It was to be determined at which biaxial strain in the (110) plane the in-plane stress of TaCu3S4 (P-43m) comes to -1.2 GPa within 0.3 GPa. Calculations were performed with GPAW at the WC level. Calculations can be performed only at the following settings: -3, -1.5, +1.5 and +3 %.

A first calculation was made at +3 %, yielding 2.3 GPa. So far the result is too high. It is known that more stretching needs more tensile stress. Accordingly, +1.5 % is chosen as the next setting, and 1.2 GPa is obtained. Drawing a straight line through the last two points yields about -1.8 % for the target. The next run was therefore performed at -1.5 %, giving -1.3 GPa. This lies within the tolerance, and the search is ended.